Picking one of the crystals that contain phosphorus by its band gap

The task is to find which of 13 crystals that contain phosphorus has a band gap of 0.91 eV, within 0.07 eV. The band gap is calculated one candidate at a time with G0W0@PBE in VASP 6.6.1. The crystal structures themselves had been relaxed beforehand with a different method, PBEsol.

Before starting, we already had the mean atomic mass for all candidates, given in the following table.

\begin{tabular}{lr}
\hline
candidate & mean atomic mass (u) \\
\hline
YAlAsP (R3m) & 55.45 \\
Al2InP3 (I-4m2) & 43.62 \\
In5AsP4 (I-4) & 77.29 \\
Al2Ga2As3P (Cm) & 56.14 \\
Sc2AlGa3PN5 (P3) & 35.59 \\
Al3SbAsP (Cm) & 51.43 \\
GaBP2 (R3m) & 35.62 \\
Al2GaP3 (I-4m2) & 36.10 \\
Ga2InAsP2 (I-4m2) & 65.19 \\
BP (wurtzite) & 20.89 \\
Ga3Sb2P (Imm2) & 80.61 \\
Al3AsP2 (Cm) & 36.30 \\
Ga2In2AsP3 (Amm2) & 67.12 \\
\hline
\end{tabular}

A helpful pattern from earlier work on crystals that contain phosphorus is that those with a higher mean atomic mass mostly have a smaller band gap. We can use that to decide which candidate to try.

The search begins with Al3SbAsP. Its band gap is 1.53 eV.

That is too high, so the next candidate should have a higher mean atomic mass: Ga2In2AsP3, with a mean atomic mass of 67.12 u. It gives 1.25 eV.

The result is above the target. I therefore moved to a crystal with a higher mean atomic mass, namely In5AsP4 (77.29 u), which gives 0.90 eV.

That is close enough to 0.91 eV, so the search stops with this crystal.